On the biaxial strain in the (100) plane required for a given mean nearest-neighbour distance in Si2Ge3Pb (Cm)

This page records a search for the biaxial strain in the (100) plane that brings the mean nearest-neighbour distance of Si2Ge3Pb (Cm) to 2.486 Å (tolerance 0.001 Å), using PBE as implemented in CP2K. The available settings are limited to 0, +0.75, +1.5 and +2.25 %.

The value obtained at 0 %, the starting point, is 2.480 Å. The result up to this point is too low. Given that stretching a crystal usually moves its atoms apart, the setting +1.5 % is taken next, and it gives 2.493 Å. A straight line through the last two runs reaches the target at about +0.69 %. The nearest available setting, +0.75 %, gives 2.486 Å. This agrees with the target of 2.486 Å within the tolerance, and the search ends after three runs.